### Finding the right pressure for a target mean nearest-neighbour distance of GaN (wurtzite)

The question here: at what pressure does the mean nearest-neighbour distance of GaN (wurtzite) reach 1.9198 Å, within 0.0020 Å? We answer it with PET-MAD-S 1.6 calculations in UPET. In this set of calculations, runs are possible at 0, 4, 8 and 12 GPa and nowhere in between.

A first run at 0 GPa comes out at 1.9454 Å. We are too high at the moment. Recall that pressure usually brings the atoms closer together. Following that, we try 8 GPa next, which gives 1.9204 Å. That is within the tolerance, so the search ends here after two runs.